Calculations with PBE, run in the unnamed code, were used to find the biaxial strain in the (010) plane that brings the mean nearest-neighbour distance of WAs2 (C2/m) to 2.532 Å, allowing a deviation of 0.002 Å. Calculations for this entry are available only at -2.4, -1.6, -0.8 and 0 %.

Starting at -0.8 %, the calculation gives 2.555 Å.

The value so far is too high, and since stretching a crystal usually moves its atoms apart, the next setting to try is -2.4 %, which gives 2.532 Å.

This meets the target of 2.532 Å within the tolerance, and the search is complete.